### Tuning the mean nearest-neighbour distance of Ga8TeSe7 (P3m1) by biaxial strain in the (0001) plane

At which biaxial strain in the (0001) plane does the mean nearest-neighbour distance of Ga8TeSe7 (P3m1) reach 2.470 Å, within 0.001 Å? This was determined by PBE+D3(BJ) calculations in GPAW 26.7.0. The setting may take the values -2.4, -1.6, -0.8 and 0 % and no others.

The first run, at 0 %, gives 2.480 Å. So far the value is too high. It is known that stretching a crystal usually moves its atoms apart. The search therefore continues with -0.8 %, and the result is 2.475 Å. Fitting a straight line to the two most recent points suggests about -1.60 %. The closest setting that can be used is -1.6 %, where the result is 2.470 Å. As this lies within the tolerance around the target value, 2.470 Å, the search stops here after three runs.